The question for Hf4CN3 (C2/c) is this: at which shear strain between [010] and [100] does its mean nearest-neighbour distance come to 2.2256 Å, within 0.0010 Å? Calculations with PBEsol in VASP 6.6.1 will tell us. In answering this, we are restricted to the settings at which a run can be made, namely 0, +1.5, +3 and +4.5 %.

Our first run is made at +3 % and returns 2.2348 Å. Since the result is too high and one point does not reveal the direction, we try +4.5 % next and obtain 2.2258 Å. The result therefore lies close enough to the target of 2.2256 Å, and we stop after two runs.